## Adjusting biaxial strain in the (001) plane to reach a chosen volume per atom in SrF2 (fluorite)

The question is at which biaxial strain in the (001) plane the volume per atom of SrF2 (fluorite) comes to 16.0 Å³, within 0.1 Å³. The runs use PET-OMat-S in UPET. The choice of setting is limited to -3.6, -2.4, -1.2 and 0 %.

The search starts at −1.2 %. The result is 16.6 Å³.
Result so far: too high. From physics, stretching a crystal usually gives it more volume. The search therefore continues with −2.4 %, which gives 16.3 Å³.
A linear estimate from the last two runs gives about −3.6 %. The run is made at −3.6 %, the nearest setting. Result: 16.0 Å³.
The result is close enough to the target. No further run is needed.